# Which of the crystals that contain sodium has the wanted Debye temperature

Question: which of 10 crystals that contain sodium has a Debye temperature of 210 K, within 8 K? The Debye temperature is calculated with r2SCAN in GPAW 26.7.0, one candidate at a time. The table gives the known mean atomic mass for every candidate.

| candidate | structure | mean atomic mass (u) |
|---|---|---|
| Na3PSe4 | I-43m | 52 |
| Rb2NaYCl6 | Fm-3m | 50 |
| NaTiAs | P4/nmm | 49 |
| NaSrLiGeS4 | I-4 | 40 |
| Cs2NaInCl6 | Fm-3m | 62 |
| CsNa2Bi | Heusler | 97 |
| NaLiPtH4 | I-4m2 | 33 |
| NaCuS | P4/nmm | 40 |
| NaLiCl2 | P4/mmm | 25 |
| NaAl2AgSe4 | I-4 | 63 |

The choice is guided by earlier results for crystals that contain sodium: a higher mean atomic mass has mostly come with a lower Debye temperature.

First candidate: NaSrLiGeS4, with a Debye temperature of 299 K.

The result is too high. Next comes Cs2NaInCl6, whose mean atomic mass is higher (62 u). It gives 212 K.

The result for Cs2NaInCl6, 212 K, lies close enough to 210 K. This took two runs.